Among 13 crystals that contain bromine, we search for a bulk modulus of 29.35 GPa, with a tolerance of 3.00 GPa. The bulk modulus is calculated for one candidate after another, with PET-OMat-S in UPET. We already have the mean nearest-neighbour distance for each candidate from earlier calculations. Here they are.

| candidate | structure | mean nearest-neighbour distance (Å) |
|---|---|---|
| CsRbSn2Br6 | P4/mmm | 3.18 |
| NaHgBr2 | R-3m | 3.07 |
| Y2MgP2Br2 | R3m | 2.64 |
| Ti2SnBrN3 | P4/mmm | 2.24 |
| Ca10As5Br4Cl | R-3m | 2.98 |
| Li3BrCl2 | I4/mmm | 2.54 |
| ScAlBr2Cl4 | P-1 | 2.42 |
| Rb3BrCl2 | P-6m2 | 3.39 |
| RbHgBr3 | cubic perovskite | 3.06 |
| CsLiBrCl | P4/nmm | 2.72 |
| Pd2Sb2PBr | P2_1 | 2.57 |
| Na5Br2Cl3 | Immm | 2.87 |
| Ca2BiBr | P-6m2 | 3.21 |

I used a trend from earlier results for crystals that contain bromine. In these, a larger mean nearest-neighbour distance mostly comes with a lower bulk modulus. The search begins with NaHgBr2. Its bulk modulus is 19.97 GPa. Since the result is too low, we look for a smaller mean nearest-neighbour distance. Ca10As5Br4Cl has 2.98 Å. Its result is 30.44 GPa. This is within the tolerance of the target. So this is the crystal we were looking for.